My aim is a crystal among 11 crystals with the Heusler structure with a lattice parameter a of 6.45 Å, give or take 0.02 Å. I run LDA calculations in GPAW for one candidate after another.

The following table lists the known mean atomic mass for each candidate.

\begin{tabular}{lr}
\hline
candidate & mean atomic mass (u) \\
\hline
HgPd2Sb & 133.80 \\
ScAlNi2 & 47.33 \\
ScGaPd2 & 81.88 \\
LiIn2Pt & 107.92 \\
AlNi2Ag & 63.06 \\
MnAlPd2 & 73.69 \\
TiAlAu2 & 117.20 \\
MgZnPd2 & 75.63 \\
ScInNi2 & 69.29 \\
ScGaNi2 & 58.02 \\
TiZnRh2 & 79.77 \\
\hline
\end{tabular}

I used a trend from earlier results for crystals with the Heusler structure. Those with a higher mean atomic mass mostly also have a larger lattice parameter a. Starting with HgPd2Sb, I get 6.51 Å for the lattice parameter a. Above target, so the next candidate is LiIn2Pt, with a lower mean atomic mass of 107.92 u. It gives 6.44 Å. I therefore ended the search here, since this is the crystal I set out to find.